# Tuning the minimum direct gap of ZnS (zinc blende) by pressure

Target: a minimum direct gap of 2.227 eV for ZnS (zinc blende), within 0.030 eV. Calculations with PBEsol in Quantum ESPRESSO search over pressure. Available settings for runs: 0, 3, 6, 9 and 12 GPa, and none in between.

The first run, at 0 GPa, gives 2.095 eV. The first run sat at the edge of the settings and fell short. Only one side is left to try. 6 GPa comes next and yields 2.377 eV. A linear estimate from the last two runs puts the target near 2.8 GPa. The closest setting, 3 GPa, yields 2.244 eV. The result lies within tolerance, and the search is complete after three runs.